Locating a required formation energy among crystals that contain barium

Among 14 crystals that contain barium, we seek a formation energy of -2.434 eV/atom, within 0.070 eV/atom. Each trial is one SevenNet-l3i5 calculation in SevenNet 0.13.0. Start from volume per atom, known for each candidate from earlier calculations.

```
candidate,volume per atom (Å³)
BaTaAsO2 (P4/mmm),17.943
Ba3ZrTi2O9 (Amm2),14.044
BaPbO3 (cubic perovskite),16.547
BaNa4CS (P-6m2),25.529
BaCNClO (P2_1/m),20.268
BaCdSeO (Pm),24.852
Ba2ZrRuO6 (P4/mmm),14.373
Ba3SiO (Pm-3m),32.001
Ba2CuTe3 (P-6),48.288
Ba3Nb2SnO9 (Cmmm),14.572
BaTi2SnO6 (P4/mmm),12.778
BaSeO4 (F-43m),18.881
BaSn2PbO6 (Amm2),14.511
BaSrRu2O6 (Amm2),13.116
```

Earlier results for crystals that contain barium show volume per atom and formation energy mostly rising together: a larger volume per atom, a higher formation energy. The next candidate is chosen accordingly.

1. The first candidate is BaCdSeO, with a formation energy of -1.527 eV/atom.
2. To bring the value down, we choose a smaller volume per atom. Ba3ZrTi2O9 has 14.044 Å³ and gives -3.126 eV/atom.
3. The last two results, on a straight line, meet the target at a volume per atom of about 18.721 Å³. Nearest among those left: BaSeO4, 18.881 Å³, giving -1.505 eV/atom.
4. By a straight line through the last two points, the target needs a volume per atom near 16.109 Å³. BaPbO3, with 16.547 Å³, is closest among the rest and yields -1.682 eV/atom.
5. Too high, so the next pick has a smaller volume per atom: Ba2ZrRuO6, 14.373 Å³, giving -2.461 eV/atom.

Ba2ZrRuO6 meets the target with -2.461 eV/atom, after five runs.